**Adjustment of biaxial strain in the (0001) plane to set the density of AlBN2 (P3m1)**

Calculations with WC in ABINIT were used to find the biaxial strain in the (0001) plane giving AlBN2 (P3m1) a density of 3.455 g/cm³, within 0.009 g/cm³. Runs were possible only at the following settings: -3, -2, -1 and 0 %.

The run at 0 % came first and gave 3.332 g/cm³.
So far the value had been too low. It is known that stretching a crystal usually lowers its density. On that basis -1 % was chosen next, and it gave 3.389 g/cm³.
From the last two runs, a linear estimate pointed to about -2.2 %. At -2 %, the nearest setting available, the result was 3.449 g/cm³.
The value lay within the tolerance, which ended the search.